This section searches 15 films that contain tin for an ionisation energy of 4.3 eV, with a tolerance of 0.1 eV. Each candidate is calculated in turn with r2SCAN using GPAW.

For each candidate, the band gap is known from earlier calculations and is given below.

```
candidate,crystal structure,film,band gap (eV)
Ca2GeSn(010),Amm2,4.6 Å,0.19
Sn3N4(0001),P6_3/m,3.4 Å,1.55
Rb2SnBr6(111),Fm-3m,18.4 Å,1.83
GeSnSb2Te5(010),Cm,6.2 Å,0.95
PtSnSe(001),P2_13,12.7 Å,0.57
Si2Sn(100),I-4m2,"4.1 Å, H-capped",1.58
SiSn(010),Imm2,"11.1 Å, H-capped",0.94
SnSe(110),rock salt,12.6 Å,0.73
Si4GeSn(010),Imm2,"6.0 Å, H-capped",1.19
HfSnO4(100),Cmmm,6.8 Å,2.37
BaAg2SnS4(010),I222,10.7 Å,1.59
CdSnAs2(110),I-42d,8.6 Å,0.88
BaSnS2(010),P2_1/c,18.1 Å,2.17
SnSiO4(010),Cmmm,16.1 Å,2.22
SnPbTeSe(100),P4/nmm,6.6 Å,0.41
```

Among films that contain tin, a larger band gap mostly goes with a higher ionisation energy, according to earlier results. The search makes use of this.

1. The first candidate is BaAg2SnS4(010), with an ionisation energy of 5.6 eV.
2. Because the result is too high, SiSn(010) is calculated next. Its band gap of 0.94 eV is smaller, and it yields 4.7 eV.
3. A straight line through the previous two results reaches the target at a band gap of about 0.65 eV. Calculating SnSe(110), the closest remaining candidate at 0.73 eV, gives 4.5 eV.
4. A straight line through the last two results places the target at a band gap of about 0.52 eV. Of the remaining candidates, PtSnSe(001) comes closest with 0.57 eV, and it gives 5.2 eV.
5. With PtSnSe(001), the result moved away from the target. The band gap is therefore not all that counts, and further candidates are needed. Because the result is too high, Ca2GeSn(010) is calculated next. Its band gap of 0.19 eV is smaller, and it yields 2.9 eV.
6. From a linear estimate, the target corresponds to a band gap of about 0.42 eV. The search continues with SnPbTeSe(100), whose band gap of 0.41 eV is nearest, and obtains 4.4 eV.

This crystal matches the target 4.3 eV, so the search stops here after six runs.